## Screening crystals that contain sulfur for a target Debye temperature

The target was a Debye temperature of 294 K, within 5 K. The candidates were 9 crystals that contain sulfur. I calculated one at a time, with PET-OMat-S in UPET. The table lists the mean atomic mass of each candidate. These values were known beforehand.

```
candidate,structure,mean atomic mass (u)
Zn5Te2Se2S,Cm,77.2
Li6Sb2SeS5,P1,37.5
ZnCdSeS,Pmm2,72.2
Zn2Hg6Te6SeS,R3m,138.2
Zn4Hg5Te6S3,P1,118.1
Co3GeSnS2,R-3m,61.8
Cd3TeSeS,Imm2,96.0
VPdTe2S2,P2/m,79.4
ScInS2,P6_3/mmc,56.0
```

For crystals that contain sulfur, earlier results show a clear trend. A higher mean atomic mass usually means a lower Debye temperature. So I picked candidates with that in mind. The first candidate was Zn2Hg6Te6SeS. Its Debye temperature came out at 148 K. The value was too low, so the next candidate needed a lower mean atomic mass. VPdTe2S2 has 79.4 u. Its result was 223 K. That falls short. A crystal with a lower mean atomic mass should help, so I ran ScInS2, whose mean atomic mass is 56.0 u. It gave 295 K. This one fits, so I stopped here.